# Adjusting share of Al replaced by Ga to reach a target transverse speed of sound in AlCdBiTe (R3m)

Using PBEsol in the unnamed code, runs on AlCdBiTe (R3m) are made at several values of share of Al replaced by Ga until the transverse speed of sound comes to 1.75 km/s, within 0.01 km/s. Only the settings 0, 33.3, 66.7 and 100 % were available for the calculations.

The initial run at 100 % returned 1.65 km/s. Since the first run already sat at the end of the range and fell short of the target, the only settings left to test are on the opposite side. Setting 66.7 % was taken next and gave 1.68 km/s. Since the last step did not go far enough, 33.3 % was tried next. The result was 1.72 km/s. According to a linear estimate based on the last two runs, the target lies at about 8 %. The nearest possible setting is 0 %, and it gave 1.74 km/s. The result agrees with the target of 1.75 km/s within the tolerance, so no further runs are needed. The search took four runs.